### Search over pressure for a target band gap of ZnSn3O4 (P4mm)

The task is to find the pressure at which ZnSn3O4 (P4mm) has a band gap of 0.412 eV, within 0.040 eV. The calculations use LDA in Quantum ESPRESSO 7.5. The structures were not relaxed with the method used here. They were relaxed with r2SCAN+rVV10 first. Runs are possible only at 0, 1.5, 3, 4.5 and 6 GPa.

At 1.5 GPa, the first calculation gives 0.797 eV. The result lies above the target. The direction is not yet known from a single run. A second run at 0 GPa gives 1.090 eV.

Joined by a straight line, the last two runs reach the target at about 3.5 GPa. So the next run is at 3 GPa, the nearest setting available. It gives 0.576 eV. By a straight line through the last two results, the target lies at about 4.0 GPa. The nearest setting available is 4.5 GPa. There the result is 0.394 eV. This lies within the tolerance. The search ends after four runs.